This search covers 11 crystals that contain sulfur. The aim is a formation energy of -0.5967 eV/atom, with a tolerance of 0.0300 eV/atom, and the formation energy is computed with PET-MAD-S 1.6+D3(BJ) in UPET 0.3.1 for one candidate at a time.

Below is the mean atomic mass of each candidate, which is available before any of the new calculations.

| candidate | structure | mean atomic mass (u) |
|---|---|---|
| ZrSn3Se4S4 | P3m1 | 74 |
| CsNa2CuS2 | P4mm | 51 |
| NbAg3S4 | P-43m | 68 |
| Ga12Te9SeS2 | P31m | 89 |
| LiGaS2 | I-42d | 35 |
| ZnAlGaS4 | I-4 | 41 |
| CuInS2 | P3m1 | 61 |
| SiS2 | Ibam | 31 |
| Al2SeS | P6_3mc | 41 |
| BiSb3Te4S2 | Cm | 115 |
| Sn2Se3S | P-3m1 | 84 |

Among crystals that contain sulfur, a higher mean atomic mass has mostly gone together with a higher formation energy in earlier results. That trend helps decide which candidate to try next. We started with NbAg3S4, which gives -0.5604 eV/atom. That is too high, so the next candidate should have a lower mean atomic mass. We chose CuInS2, whose mean atomic mass is 61 u, and it gives -0.6118 eV/atom. With this value inside the tolerance, the search is complete and this crystal is the answer.